## Searching crystals of space group P-62m for a given mean nearest-neighbour distance

Candidates: 12 crystals of space group P-62m. Target mean nearest-neighbour distance: 2.449 Å, within 0.010 Å. Method: MACE-MPA-0 in MACE, one candidate at a time. The mean atomic mass of all candidates is already at hand:

```
candidate,mean atomic mass (u)
Ni6BC2,43.00
MnCuP,49.82
CoMoSi,60.99
Ti3Co3SiGe2,54.86
NbMnGe,73.49
Fe6Ge2B,54.57
Ru2Si,76.74
LiY3Se2S3,58.64
NbCrGe,72.51
FeNiP,48.50
CaCd5O6,58.18
TiNiSi,44.88
```

For crystals of space group P-62m, mean atomic mass and mean nearest-neighbour distance tend to rise together. Earlier results show a higher mean atomic mass mostly paired with a larger mean nearest-neighbour distance. This steers the choice.

First up: Fe6Ge2B, with a calculated mean nearest-neighbour distance of 2.272 Å. The result falls short of the target. So the search moves to a higher mean atomic mass, picking NbCrGe (72.51 u). The result is 2.532 Å. The value lies above the target. A candidate with a lower mean atomic mass is needed. LiY3Se2S3, at 58.64 u, gives 2.516 Å. That is too high. The next candidate has a lower mean atomic mass: Ti3Co3SiGe2, at 54.86 u. It gives 2.446 Å. This is the crystal that was looked for. The search took four runs.